What pressure brings the mean nearest-neighbour distance of BeTe (zinc blende) to 2.387 Å? We accept anything within 0.001 Å and find it with PET-OMAD-S+D3(BJ) calculations in UPET 0.3.1. Keep in mind that runs are possible only at 0, 0.5, 1, 1.5 and 2 GPa, and at no other setting.

We begin at 0 GPa, which gives 2.401 Å.
The result is too high. It helps to recall that pressure usually brings the atoms closer together. Following that, we try 0.5 GPa, which gives 2.395 Å.
If we draw a straight line through the last two points, it hits the target near 1.17 GPa. So we run at 1 GPa, the closest available setting, and get 2.389 Å.
We moved in the right direction but fell short. The next run is further on, at 1.5 GPa, and gives 2.383 Å.
The settings 1 GPa and 1.5 GPa are next to each other, and the target of 2.387 Å falls between their results. Neither is close enough. The better of the two is 1 GPa, giving 2.389 Å. If we join the two results with a straight line, it reaches the target at about 1.17 GPa.